# Search over biaxial strain in the (001) plane for a target volume per atom of MgCu2O3 (Pmmn)

Calculations with CHGNet 0.3.0 in the chgnet package were used to find the biaxial strain in the (001) plane giving MgCu2O3 (Pmmn) a volume per atom of 10.11 Å³, within 0.03 Å³. Runs were possible only at the following settings: -3, -1.5, 0, +1.5 and +3 %.

The first run, at 0 %, gave 10.35 Å³. So far the value had been too high. It is known that stretching a crystal usually gives it more volume. On that basis -1.5 % was chosen next, and it gave 10.22 Å³. From the last two runs, a linear estimate pointed to about -2.8 %. At -3 %, the nearest setting available, the result was 10.12 Å³. That met the target of 10.11 Å³ within the tolerance, so the search stopped.